How the biaxial strain in the (001) plane can bring Ba2ZrTiO6 (Fm-3m) to a wanted minimum direct gap

To find out at which biaxial strain in the (001) plane the minimum direct gap of Ba2ZrTiO6 (Fm-3m) equals 2.328 eV to within 0.006 eV, a series of PBEsol calculations was run in VASP 6.6.1. Only the settings 0, +0.5, +1 and +1.5 % were available for the runs.

I started with a run at 0 %, which gives 2.365 eV.

Run one used an end setting and came out too high. That leaves settings on one side only. Next is +0.5 %, which gives 2.326 eV. Since this result lies within the tolerance, the search was complete after two runs.